Among 11 crystals that contain zirconium, one is to be found whose minimum direct gap equals 6.605 eV within a tolerance of 0.100 eV. The candidates are calculated one after another, with PBE0 in VASP 6.6.1. All structures used here had been relaxed beforehand, with r2SCAN.

Values of mean atomic mass, already available for all candidates, are listed here.

```
candidate	mean atomic mass (u)
ZrZnO3 (R-3)	40.9
MgZrO3 (P4mm)	32.7
ZrTiCo2As2 (P-4m2)	67.8
Y4Zr3HfO14 (R-3m)	46.9
ZrTiPb2O6 (Fm-3m)	64.9
ZrAl2PbO6 (I-42m)	44.8
CaZrO3 (cubic perovskite)	35.9
ZrHfTi2O8 (C222)	41.1
ZrHfSi2O8 (P2)	37.8
Zr3SnPb2O9 (P4/mmm)	63.4
ZrO2 (P4_2/nmc)	41.1
```

For crystals that contain zirconium, earlier results indicate that the minimum direct gap is mostly smaller where the mean atomic mass is higher. This trend is used in choosing the next candidate.

1. ZrZnO3 is calculated first. The result is 6.447 eV.
2. This is too low, so a crystal with a lower mean atomic mass is taken next: ZrHfSi2O8, whose mean atomic mass is 37.8 u. It gives 6.569 eV.

The search is concluded here, as this crystal gives the required value.